PBE calculations in VASP 6.6.1, one candidate at a time, are used to find which of 12 crystals with the rock-salt structure that contain nitrogen has a Debye temperature of 456.32 K to within 20.00 K.

Already available for all candidates is the mean atomic mass:

| candidate | mean atomic mass (u) |
|---|---|
| InN | 64.4 |
| AlN | 20.5 |
| TbN | 86.5 |
| TiN | 30.9 |
| GaN | 41.9 |
| HfN | 96.2 |
| LuN | 94.5 |
| YN | 51.5 |
| PrN | 77.5 |
| LaN | 76.5 |
| VN | 32.5 |
| CrN | 33.0 |

In earlier results for crystals with the rock-salt structure that contain nitrogen, mean atomic mass and Debye temperature mostly move in opposite directions: a higher mean atomic mass goes with a lower Debye temperature. The next candidate is chosen on that basis.

The search starts at LaN, which gives a Debye temperature of 393.45 K.

Too low, so a crystal with a lower mean atomic mass is next: YN (mean atomic mass 51.5 u). It gives 612.33 K.

A straight line through the last two results puts the target at a mean atomic mass of about 69.3 u. Nearest remaining: InN (64.4 u), which gives 473.54 K.

The result is close enough to 456.32 K, and the search ends with this crystal.